**On the biaxial strain in the (10-10) plane required for a given mean nearest-neighbour distance of CuAgAu3Sn3 (P3m1)**

For CuAgAu3Sn3 (P3m1), the biaxial strain in the (10-10) plane is sought at which the mean nearest-neighbour distance comes to 2.737 Å, within 0.003 Å. Each run is a calculation with PET-OMat-S in UPET 0.3.1. The set of settings at which calculations were possible is limited to -3, -1.5, 0, +1.5 and +3 %.

The first calculation, at 0 %, gives 2.730 Å.

The value obtained so far is too low. Since stretching a crystal usually moves its atoms apart, the next run uses +1.5 %, which gives 2.743 Å.

No available setting meets the target. The target of 2.737 Å lies between the results for the neighbouring settings 0 % and +1.5 %, yet neither result falls within the tolerance. The closer of the two is +1.5 %, with 2.743 Å. Linear interpolation between them reaches the target at approximately +0.8 %.